Crystals that contain barium: selection by maximum zone-centre phonon frequency without LO shift

Which of 10 crystals that contain barium has a maximum zone-centre phonon frequency without LO shift of 236.67 cm⁻¹ within 20.00 cm⁻¹? Candidates calculated in turn with LDA using Quantum ESPRESSO 7.5. Known values of volume per atom from previous calculations, per candidate:

```
candidate,structure,volume per atom (Å³)
BaZr2PbO6,Cm,14.23
BaRh2P2,I4/mmm,18.83
BaCuTeF,P4/nmm,21.36
Ba2CaWO6,I4/m,14.10
BaSrO2,R-3m,18.21
BaCaCl2F2,P4mm,18.81
Ba2TiNbO6,Fm-3m,12.78
BaSrTi2O6,Fm-3m,11.90
BaO,rock salt,20.33
CsBa2PI2,P-6m2,40.46
```

Among crystals that contain barium, those with a larger volume per atom have mostly had a lower maximum zone-centre phonon frequency without LO shift in earlier results, so the search uses volume per atom as a guide.

The first candidate, BaSrTi2O6, gives 809.60 cm⁻¹.

Above target, so larger volume per atom next: BaCuTeF, volume per atom 21.36 Å³, gives 264.92 cm⁻¹.

Too high, so the search moves to a larger volume per atom. CsBa2PI2, with 40.46 Å³, gives 229.35 cm⁻¹.

CsBa2PI2 reaches 229.35 cm⁻¹, which meets the target. Three runs in total.